The runs below search 11 crystals of space group P-6m2 that contain palladium for one whose Debye temperature is 341.93 K, allowing 2.00 K either way. Each run covers one candidate and uses EAM in LAMMPS.

Previous calculations provide the mean nearest-neighbour distance of each candidate. They are summarised in the table below.

```json
[
  {"candidate": "CoNiPd2", "mean nearest-neighbour distance (Å)": 2.6465},
  {"candidate": "Co2AgPd", "mean nearest-neighbour distance (Å)": 2.6431},
  {"candidate": "Co2NiPd", "mean nearest-neighbour distance (Å)": 2.5142},
  {"candidate": "Co3Pd", "mean nearest-neighbour distance (Å)": 2.5165},
  {"candidate": "Ag3Pd", "mean nearest-neighbour distance (Å)": 2.8280},
  {"candidate": "CoNi2Pd", "mean nearest-neighbour distance (Å)": 2.5161},
  {"candidate": "CoNi4Pd5", "mean nearest-neighbour distance (Å)": 2.6505},
  {"candidate": "Fe3Pd", "mean nearest-neighbour distance (Å)": 2.5700},
  {"candidate": "Ni3Pd", "mean nearest-neighbour distance (Å)": 2.5177},
  {"candidate": "Fe2Pd", "mean nearest-neighbour distance (Å)": 2.5957},
  {"candidate": "FeCo2Pd", "mean nearest-neighbour distance (Å)": 2.5259}
]
```

Within crystals of space group P-6m2 that contain palladium, previous results show an opposite trend between the two properties: as the mean nearest-neighbour distance increases, the Debye temperature mostly decreases. The next candidate is chosen with this in mind. First, Fe3Pd is calculated. Its Debye temperature is 305.57 K. Too low, so the next choice is Co2NiPd, whose mean nearest-neighbour distance is smaller (2.5142 Å). The result is 364.60 K. A linear estimate from the last two results places the target near a mean nearest-neighbour distance of 2.5356 Å. The closest remaining candidate is FeCo2Pd, at 2.5259 Å. It gives 334.02 K. That is below the target. The next candidate therefore has a smaller mean nearest-neighbour distance: CoNi2Pd, at 2.5161 Å, which gives 342.85 K. The search stops here, since this crystal is the one that was looked for.